The task is to find which of 13 crystals that contain scandium has an effective electron mass of 1.51 mₑ, to within 0.05 mₑ. Calculations with r2SCAN in the unnamed code give the effective electron mass of one candidate at a time. Earlier calculations give the band gap of each candidate, as the table below lists.

| candidate | band gap (eV) |
|---|---|
| BaSc2SnO6 (R32) | 1.8 |
| ScNbO4 (I4_1/a) | 3.8 |
| ScGa2Cu3O6 (C2/m) | 1.8 |
| CuScO2 (R-3m) | 2.5 |
| LuScO3 (I4/mcm) | 3.5 |
| ScBiSeO2 (Cmcm) | 1.3 |
| ScTaO4 (Pnc2) | 4.2 |
| Sc2TaBiO8 (I-4) | 2.0 |
| YSc2GaN4 (I4/mmm) | 0.9 |
| ScAuO2 (R-3m) | 2.2 |
| ScVPb2O6 (Amm2) | 2.3 |
| YSc8Ga2InN12 (C2/m) | 0.8 |
| ScPb2SbO6 (Fm-3m) | 3.3 |

The choice follows a trend from earlier results for crystals that contain scandium: those with a larger band gap mostly have a larger effective electron mass. First in line is CuScO2, with a calculated effective electron mass of 0.69 mₑ. The value lies below the target, and ScTaO4, with a larger band gap of 4.2 eV, comes next. The calculation yields 1.52 mₑ. This crystal fits the target of 1.51 mₑ, and the search concludes after two runs in total.